Among 15 crystals of space group Cm, we search for a Young's modulus of 75 GPa, with a tolerance of 4 GPa. The Young's modulus is calculated for one candidate after another, with PBE in VASP.

We already have the volume per atom for each candidate from earlier calculations. Here they are.

| candidate | volume per atom (Å³) |
|---|---|
| Ga3SbAsP | 24.77 |
| Y2SiGeO7 | 13.89 |
| ZnCdHgTe3 | 34.03 |
| Al2SbAs | 26.72 |
| Al3Ga2Sb3As2 | 27.44 |
| Zn3Be3Se2S4 | 18.26 |
| SnPb2SeS2 | 27.50 |
| MgBe3O4 | 8.28 |
| MgZnCd2Te4 | 34.07 |
| Ga4SbAsP2 | 23.72 |
| Zn4TeS3 | 22.38 |
| Zn3CdSeS3 | 22.45 |
| Mg6SbAs3 | 22.97 |
| Al4GaAsP4 | 21.38 |
| Cd3HgSe2S2 | 28.15 |

Earlier results for crystals of space group Cm show a trend. Those with a larger volume per atom mostly have a lower Young's modulus. I used this to choose the next candidate.

1. For Mg6SbAs3, the first candidate, we get 39 GPa.
2. The result is below the target. The next candidate should have a smaller volume per atom. We choose Zn3Be3Se2S4, at 18.26 Å³. It gives 105 GPa.
3. A straight line through the last two results puts the target at a volume per atom of about 20.40 Å³. Of the crystals left, Al4GaAsP4 comes closest, at 21.38 Å³. It gives 116 GPa.
4. Al4GaAsP4 did not behave as expected. Its result is further from the target. This shows that volume per atom is not the only factor. We keep searching. Since the result is too high, we look for a larger volume per atom. Zn3CdSeS3 has 22.45 Å³. Its result is 68 GPa.
5. The value is too low, so the next crystal needs a smaller volume per atom. We try Zn4TeS3 (22.38 Å³) and get 73 GPa.

The value is close enough to 75 GPa. This crystal is the answer.